Search over strain along [11-20] under uniaxial stress for W3MoSe6S2 (P3m1), target minimum direct gap 1.24 eV within 0.01 eV, using rev-vdW-DF2 in CP2K. Relaxation of the structures was done earlier, with PBE+D3(BJ). The settings are limited to -2.4, -1.2, 0, +1.2 and +2.4 %.

At +2.4 % the result is 1.05 eV. Since the first run already sat at an end of the range and came out too low, the search can only move the other way. 0 % gives 1.17 eV. By a linear estimate the target lies at about −1.4 %. Next run at −1.2 %, the nearest setting: 1.24 eV. This lies within tolerance. No further runs are needed.